Which of 10 crystals of three elements has a minimum direct gap of 3.196 eV, within 0.100 eV, is settled here by calculating the candidates one after another with MS0 in VASP.

Earlier calculations give the volume per atom of each candidate, as listed below.

```
candidate     structure  volume per atom (Å³)
TiIrAs     half-Heusler                 16.95
In3AsP2            Imm2                 26.78
LiNbO3             P4mm                 12.61
TiGeO4            I-4m2                 11.06
AlAgS2         P6_3/mmc                 19.66
Ga2BP3           Cmc2_1                 16.89
TiSiO4            I-4m2                 10.12
RbScO2         P6_3/mmc                 16.78
Ga3AsP2            Imm2                 21.17
TiSnO4            I-4m2                 12.74
```

Earlier results for crystals of three elements show that those with a larger volume per atom mostly have a smaller minimum direct gap. This guides the choice among the candidates. The first candidate is Ga3AsP2, with a minimum direct gap of 1.790 eV. Next comes TiSnO4, chosen for its smaller volume per atom of 12.74 Å³ because the last result was too low, and it yields 3.273 eV. With this result inside the tolerance, the search among crystals ends after two runs.